# Screening crystals of space group P1 for a target value of the band gap

Using PBEsol in the unnamed plane-wave code, the band gap is calculated for one candidate after another, in order to find which of 10 crystals of space group P1 reaches 4.9 eV within 0.1 eV. Earlier calculations provide the mean nearest-neighbour distance for every candidate, as shown below.

\begin{tabular}{lr}
\hline
candidate & mean nearest-neighbour distance (Å) \\
\hline
Si2GeSnO8 & 1.683 \\
Sc3AlGa4O12 & 1.875 \\
AlInCu2SeS3 & 2.311 \\
Al2GaIn3As4P2 & 2.449 \\
ZnBe2Cd3Se6 & 2.344 \\
Si3GeN4O2 & 1.683 \\
Si3GeO8 & 1.633 \\
ZnBe2Cd3S6 & 2.224 \\
PdPt3Si2Ge2 & 2.445 \\
ZnBe2Cd3O6 & 1.811 \\
\hline
\end{tabular}

Among crystals of space group P1, the band gap has in earlier results mostly fallen as the mean nearest-neighbour distance rises, and the search is guided accordingly.

1. The first crystal calculated is Si3GeN4O2, with a result of 4.2 eV.
2. To raise the result, the search moves to a smaller mean nearest-neighbour distance: Si3GeO8, with 1.633 Å, gives 4.9 eV.

This lies within the tolerance, and the crystal is accordingly the one sought.